Finding the biaxial strain in the (0001) plane that gives Sc2GaInO6 (P-3m1) the wanted density

The question is simple to state: what biaxial strain in the (0001) plane gives Sc2GaInO6 (P-3m1) a density of 5.307 g/cm³, to within 0.010 g/cm³? Calculations with LDA in GPAW 26.7.0 provide the answer. I can only run the calculation at the following settings: -2, -1, 0, +1 and +2 %.

The first run, at +2 %, gives 5.111 g/cm³.

My result is too low at this point. Since stretching a crystal usually lowers its density, the next setting should be +1 %. It gives 5.175 g/cm³.

If I draw a straight line through the last two results, it meets the target near −1.1 %. I run the closest available setting, −1 %, and obtain 5.314 g/cm³.

The result is close enough to the target, so I end the search after three runs.